At which biaxial strain in the (0001) plane does the minimum direct gap of LuAlGa2S6 (R3) reach 1.487 eV, within 0.020 eV? Calculations with r2SCAN in VASP answer this. The crystal structures were relaxed beforehand with PBEsol. The accessible settings are limited to 0, +1.5, +3 and +4.5 %.

First run: 0 %, with 1.762 eV. The first run used an extreme setting and gave a value that is too high, which leaves settings on one side only. The next is +3 %, giving 1.490 eV. This meets the target within the tolerance, and no further runs are needed.